We sought the share of Si replaced by Ga at which HfTiSi4 (Amm2) had a lattice parameter b of 3.628 Å, within 0.002 Å, and answered the question with PBEsol in VASP. No settings other than 0, 5, 12.5 and 25 % could be used for the runs.

The first run, at 0 %, gave 3.583 Å. A value that was too low came from the first run, which had used the outermost setting. This left settings on a single side, and the run with 5 % that came next gave 3.594 Å. The last two runs, joined by a straight line, pointed to about 20.5 %. The next run was therefore made at 25 %, the nearest setting available, and gave 3.629 Å. It fell within the tolerance, so the search stopped at this point.